Question: which pressure gives Cu3Sn (Pmmn) a lattice parameter a of 4.294 Å, to within 0.003 Å? Runs with VASP at the PBE level settle it. No setting other than 0, 3, 6 and 9 GPa can be run.

Starting at 0 GPa, we obtain 4.335 Å.
The value so far is too high. Since pressure usually shortens the lattice parameters, the next setting is 3 GPa, which gives 4.314 Å.
From a straight line through the last two runs, the estimate is 5.9 GPa. The run at 6 GPa, nearest to it, gives 4.295 Å.
That matches 4.294 Å within tolerance, so the search stops here, after three runs.

In order of execution, the runs were as follows.

```
pressure (GPa)	a (Å)
0	4.335
3	4.314
6	4.295
```